Here we search for the strain along [110] under uniaxial stress that gives Ba3HfSn2O9 (P4/mmm) a uniaxial stress of 1.4 GPa, to within 0.2 GPa. The calculations are done with PET-MAD-S 1.6, using UPET 0.3.1. Before we look for an answer, keep in mind that calculations can only be run at a fixed set of settings, namely -1, -0.5, +0.5 and +1 %.

We begin at −1 %. This first run gives −2.5 GPa.

At this point the result is too low. Here a basic fact helps us: more stretching needs more tensile stress. Following it, we choose +0.5 % for the next run and obtain 1.3 GPa.

Because this is within the tolerance, the search is finished after two runs.